## Matching a wanted lattice parameter a within crystals with the half-Heusler structure

Which of 8 crystals with the half-Heusler structure has a lattice parameter a of 6.11 Å, within 0.02 Å? Candidates are calculated one at a time, using MACE-MPA-0 in MACE 0.3.16. For every candidate, the mean atomic mass is already known:

```
candidate  mean atomic mass (u)
InNiSb                    98.42
ScNiSb                    75.14
ZrIrAs                   119.46
ScPtSb                   120.60
KCuO                      39.55
ZnAlAu                    96.44
LiPtSi                    76.70
ScPdSb                    91.05
```

For crystals with the half-Heusler structure, mean atomic mass and lattice parameter a tend to rise together. Earlier results show a higher mean atomic mass mostly paired with a larger lattice parameter a. This steers the choice.

The opening candidate, InNiSb, yields 6.30 Å. That is too high. The next candidate has a lower mean atomic mass: ScNiSb, at 75.14 u. It gives 6.11 Å. This is the crystal sought. The search ends.